### Identification of a crystal with a prescribed mean nearest-neighbour distance among crystals that contain germanium

To identify which of 13 crystals that contain germanium reaches a mean nearest-neighbour distance of 2.629 Å within 0.020 Å, the mean nearest-neighbour distance is calculated candidate by candidate with PBEsol as implemented in VASP. The mean atomic mass is already known for each candidate and is listed in the following table.

| candidate | structure | mean atomic mass (u) |
|---|---|---|
| Si3Ge2Sn | Imm2 | 58 |
| TiCo6Si3Ge3 | P3m1 | 54 |
| Ge5Sn4Pb | R3m | 105 |
| Si4Ge | I-4m2 | 37 |
| TaNbGe2 | Pmm2 | 105 |
| HfSi2Ge4SnO16 | C2/m | 37 |
| SiGe5 | I-4m2 | 65 |
| Na2GeO2 | C2/c | 30 |
| Li2Al2SiGe | P-4m2 | 28 |
| Si3Ge2 | R3m | 46 |
| Ta4V6SiGe | P-3m1 | 94 |
| NiPt3Si3Ge | Pm | 100 |
| ZrTiSi2Ge2 | F222 | 57 |

Earlier results for crystals that contain germanium show that those with a higher mean atomic mass mostly have a larger mean nearest-neighbour distance. This trend was used to guide the choice of candidates.

The first crystal examined is SiGe5, and its mean nearest-neighbour distance is 2.429 Å.

This result is too low, so a crystal with a higher mean atomic mass is taken next: Ta4V6SiGe, with a mean atomic mass of 94 u. It gives 2.569 Å.

The value is too low, and NiPt3Si3Ge, having a higher mean atomic mass of 100 u, is therefore examined. It gives 2.378 Å.

For NiPt3Si3Ge, the result departs from the target rather than approaching it, which shows that the mean atomic mass does not fully determine the outcome. The search proceeds. To raise the result, a crystal with a higher mean atomic mass is selected: Ge5Sn4Pb (105 u). Its calculation yields 2.611 Å.

This crystal is therefore the one that was sought, and the search was concluded after four runs.